The aim is to find the pressure at which Ni4Si3Ge (Pm) attains a lattice parameter c of 5.5863 Å, to within 0.0100 Å. Calculations with PBE in CP2K provide the answer. Only the settings 0, 4, 8 and 16 GPa enter the calculations, so the answer must come from among them.

The first run, at 0 GPa, gives 5.7019 Å. The current result is too high, and pressure usually shortens the lattice parameters. The next run therefore uses 4 GPa and yields 5.6436 Å. From the last two runs, a linear estimate gives about 7.9 GPa. The nearest setting we can use is 8 GPa, which yields 5.5910 Å. This is within the tolerance of the target value, so the search ends.

The runs discussed above appear in order in the following table.

| pressure (GPa) | c (Å) |
|---|---|
| 0 | 5.7019 |
| 4 | 5.6436 |
| 8 | 5.5910 |